We search 12 crystals of space group P-3m1 for one with a minimum direct gap of 1.9 eV, within 0.1 eV, computing candidates one by one with PBE in ABINIT 10.8.3.

Known values of the formation energy, taken from earlier calculations, are given for all candidates in the table.

```
candidate	formation energy (eV/atom)
Ba2SrZr3O9	-3.242
ScAl2GaO6	-2.791
ScGaCu2O4	-1.798
ScAlCu2O4	-2.133
Ca2AsF	-1.839
Cs4NbBiCl12	-1.639
Cs4TaBiCl12	-1.671
ScInCu2O4	-1.718
LuScAl2O6	-3.214
K3Cr2AgO8	-1.798
Rb4AuRhC4	0.077
Ba2SrHf3O9	-3.323
```

Among crystals of space group P-3m1, a higher formation energy has mostly gone with a smaller minimum direct gap in earlier results, and the search uses this as a guide. We start with Ca2AsF, which gives 0.2 eV. With the result too low, we turn to LuScAl2O6, which has a lower formation energy (-3.214 eV/atom). Result: 4.1 eV. A linear estimate based on the last two results gives a formation energy of about -2.438 eV/atom. Of the remaining crystals, ScAlCu2O4 is closest at -2.133 eV/atom, and its result is 2.2 eV. A formation energy between -2.133 eV/atom and -1.839 eV/atom is what the results so far and the search rule ask for. None of the untried candidates has one, so the search closes without a hit. The nearest value was 2.2 eV, for ScAlCu2O4.